The task is to find the strain along [0001] under uniaxial stress at which SiC (wurtzite) has a minimum direct gap of 3.79 eV, within 0.01 eV. For this, calculations are made with PBEsol in ABINIT 10.8.3. The structures were not relaxed in these calculations. They had already been relaxed with PBE. Calculations can be run only at the following settings: -1, -0.5, 0, +0.5 and +1 %.

A value of 3.83 eV is found in the first run, which is made at 0 %.

This value is too high. From a single run it cannot be told in which direction to go, so a second run is made at -1 %. It gives 3.76 eV.

From the last two runs, a straight line gives about -0.57 % for the target. The closest available setting, -0.5 %, is chosen, and 3.79 eV is found.

This is within the tolerance, so the search is complete.